This section seeks the strain along [0001] under uniaxial stress for which Mn2ZnTe3 (P-3m1) attains a volume per atom of 21.89 Å³, allowing a deviation of 0.01 Å³. The volume per atom is calculated with PBEsol using GPAW. Runs were possible at -1.5, -1, -0.5 and 0 % only, and the discussion below is confined to these settings.

Beginning at -1.5 %, the first run returns 21.78 Å³. At -0.5 %, the calculation gives 21.85 Å³. This setting was selected because the preceding value was too low and because stretching a crystal usually gives it more volume.

The straight line defined by the last two results crosses the target at roughly +0.07 %. The run at 0 %, the nearest setting, gives 21.89 Å³. This lies within the tolerance, and the search therefore ends after three runs.